**A search among films with (0001) faces for a chosen surface energy**

Among 12 films with (0001) faces, I wanted to find one with a surface energy of 0.247 J/m², allowing 0.060 J/m². Rather than calculating all of them, I computed the surface energy with PET-OMat-S in UPET for one candidate after another. The following table summarises the mean nearest-neighbour distance of each candidate, taken from calculations carried out earlier.

| candidate | crystal structure | film | mean nearest-neighbour distance (Å) |
|---|---|---|---|
| Na3Sb(0001) | P6_3/mmc | 4.8 Å | 3.07 |
| Fe3Ge(0001) | P6_3/mmc | 4.2 Å | 2.47 |
| Pb(0001) | hcp | 14.9 Å | 3.48 |
| SiO2(0001) | P3_221 | 9.2 Å | 1.60 |
| Rb3As(0001) | P6_3/mmc | 10.9 Å | 3.64 |
| TaSiGe(0001) | P3_212 | 6.6 Å | 2.62 |
| AlN(0001) | P6_3/mmc | 8.4 Å | 1.91 |
| Zn(0001) | hcp | 9.8 Å | 2.71 |
| K3Sb(0001) | P6_3/mmc | 21.4 Å | 3.58 |
| ScAu3(0001) | P6_3/mmc | 7.2 Å | 2.90 |
| TiPd3(0001) | P6_3/mmc | 4.5 Å | 2.56 |
| AlGaO3(0001) | R-3 | 8.8 Å | 1.87 |

Earlier results for films with (0001) faces show that those with a larger mean nearest-neighbour distance mostly have a lower surface energy. I use this to guide the choice of the next candidate.

The first candidate is ScAu3(0001), with a surface energy of 0.983 J/m².

The result is above the target. Moving to a larger mean nearest-neighbour distance, I took Rb3As(0001), at 3.64 Å, which gives 0.146 J/m².

On a linear estimate, the target corresponds to a mean nearest-neighbour distance of about 3.55 Å. Among the candidates not yet tried, K3Sb(0001) is closest with 3.58 Å. Its result is 0.167 J/m².

Since the value falls short of the target, the next candidate should have a smaller mean nearest-neighbour distance. I chose Pb(0001) (3.48 Å) and obtained 0.251 J/m².

With this, I have found the crystal sought. The search took four runs.